**Search over biaxial strain in the (100) plane for a prescribed minimum direct gap of SiO2 (rutile)**

This section describes a search for the biaxial strain in the (100) plane at which the calculated minimum direct gap of SiO2 (rutile) equals 5.32 eV within 0.05 eV. All runs used PBEsol as implemented in VASP. Runs are available at -2, -1, 0, +1 and +2 % and at no other settings.

The first run, at −1 %, gives 5.55 eV.
Since the first value is above the target and its dependence on the setting is not yet known, a second run at 0 % was made. The result is 5.32 eV.
This meets the target within the tolerance, and the search is therefore complete.